Which of 10 crystals that contain aluminium has a minimum direct gap of 0.51 eV, within 0.06 eV? To answer this, SCAN calculations are run in VASP on one candidate after another. The crystal structures used here had been relaxed beforehand with PBE. The known values of the mean atomic mass for the candidates are collected in the following table.

```
candidate           mean atomic mass (u)
CeAl2PbO6 (R32)                    49.73
NaAlAsI (Fmmm)                     62.95
Al5Sb4P (R3m)                      65.29
Al2GaAs2P (Imm2)                   50.75
AlAgMo2O8 (P2)                     37.90
LaScAl2O6 (P-3m1)                  33.38
AlBSbAs (P3m1)                     58.62
Sc2AlN3 (Immm)                     26.49
Al3Ga2Sb4As (R3m)                  78.24
Ti2AlAgO6 (P4/mmm)                 32.66
```

Among crystals that contain aluminium, earlier results show that those with a higher mean atomic mass mostly have a smaller minimum direct gap. This trend guided the choice of candidates.

As a starting point, AlBSbAs is calculated, giving a minimum direct gap of 1.03 eV. As this is above the target, the next candidate is Al5Sb4P, whose mean atomic mass of 65.29 u is higher. Its calculation yields 0.50 eV. With this result the search is complete: this crystal is the one that was looked for, and it took two runs to find it.